Search over biaxial strain in the (001) plane for Mg6ZnCdO8 (P4/mmm). Target volume per atom: 10.24 Å³ within 0.01 Å³. Each run is a PBE calculation in VASP. Calculations can be done for -0.75, 0, +0.75 and +1.5 % and for no other settings.

At +1.5 %, the first calculation gives 10.52 Å³.

Stretching a crystal usually gives it more volume. The value so far is too high. So +0.75 % is tried next. It gives 10.42 Å³.

A straight line through the last two runs reaches the target at about -0.60 %. The nearest available setting is -0.75 %. It gives 10.24 Å³.

This is within the tolerance. The search ends here.